**On the shear strain between [110] and [001] required for a chosen band gap in GaAs (zinc blende)**

At which shear strain between [110] and [001] does the band gap of GaAs (zinc blende) come to 0.86 eV, within 0.02 eV? This question is addressed by r2SCAN+D3(BJ) calculations performed with GPAW. The settings considered here are limited to 0, +2.25, +4.5 and +6.75 %.

An initial run at 0 % yields 1.08 eV. The starting setting lay at the end of the available range and produced a value that was too high. Only settings on one side are thus admissible, and +2.25 %, tested next, gives 0.97 eV. A straight line through the last two runs reaches the target at approximately +4.5 %. The nearest available setting, +4.5 %, gives 0.85 eV. As this matches 0.86 eV within the tolerance, the procedure is complete after three runs.